The aim is to find the biaxial strain in the (001) plane that brings the volume per atom of Si2GeN4 (Imma) to 9.040 Å³, within a tolerance of 0.010 Å³. The calculations are carried out with SevenNet-0 in SevenNet 0.13.0. Calculations could be carried out only at the following settings: -0.8, 0, +0.8 and +1.6 %.

The first run, at +0.8 %, gave 9.104 Å³.

It is known that stretching a crystal usually gives it more volume. As the present value is too high, the search moved to 0 %, which gave 9.035 Å³.

This result falls within the accepted tolerance around the target of 9.040 Å³. No further setting was tested.

Interpolating between the runs, exactly 9.040 Å³ would be reached at about +0.058 %.